# Transverse strain of Nb3Co7Mo3 (R3m) as a function of strain along [0001] under uniaxial stress

The aim is to establish the strain along [0001] under uniaxial stress for which the transverse strain of Nb3Co7Mo3 (R3m) lies within 0.050 % of −0.271 %. To this end, runs at several settings were made with LDA in the unnamed code. Calculations can be performed only at the following settings: -2, -1, +1 and +2 %.

The search begins at −1 %, where the value obtained is 0.259 %.

The value obtained so far is too high. Since a crystal that is stretched in one direction usually shrinks across it, the next run is made at +1 %, which gives −0.250 %. This result agrees with the target of −0.271 % within the tolerance, and the search ends after two runs.